# Progress on matching a set formation energy among crystals of three elements

Using SevenNet-0+D3(BJ) in SevenNet 0.13.0, we searched among 13 crystals of three elements for one whose formation energy is -2.0225 eV/atom, allowing a deviation of 0.1000 eV/atom, and calculated the candidates one by one. Earlier calculations have already given the mean nearest-neighbour distance for every candidate, and these values are collected in the following table.

| candidate | structure | mean nearest-neighbour distance (Å) |
|---|---|---|
| LaYO3 | P3m1 | 2.334 |
| In2HgSe4 | I-4 | 2.631 |
| Zn2SiO4 | I-42d | 1.743 |
| GaInO3 | R-3 | 1.997 |
| BiSI | Pnma | 2.827 |
| HfSiO4 | P2 | 1.714 |
| BiSbTe3 | R-3m | 3.067 |
| ZnSn7O8 | Cm | 2.171 |
| Al2BP3 | Pm | 2.143 |
| MgZn2S3 | C222 | 2.356 |
| Sc3InO6 | Pc | 2.087 |
| AlBiO3 | P3m1 | 2.014 |
| Sc2Br3F3 | R3 | 2.281 |

Earlier results for crystals of three elements show that those with a larger mean nearest-neighbour distance mostly also have a higher formation energy, and this was used to guide the choice of candidates.

1. We began with BiSI and obtained a formation energy of -0.6636 eV/atom.
2. The result was too high. We therefore chose a candidate with a smaller mean nearest-neighbour distance, MgZn2S3 with 2.356 Å, and obtained -1.0698 eV/atom.
3. With the value above the target, we moved to AlBiO3, whose mean nearest-neighbour distance of 2.014 Å is smaller, and found -1.8444 eV/atom.
4. A linear estimate from the latest two points places the target at a mean nearest-neighbour distance of about 1.935 Å, and GaInO3, whose mean nearest-neighbour distance of 1.997 Å is closest among those left, gave -1.7884 eV/atom.
5. Contrary to the trend we had relied on, GaInO3 moved the result away from the target, which tells us that more than the mean nearest-neighbour distance is at work. We went on with the search. With the value above the target, we moved to Zn2SiO4, whose mean nearest-neighbour distance of 1.743 Å is smaller, and found -2.0918 eV/atom.

That matches the target of -2.0225 eV/atom, and the search was complete.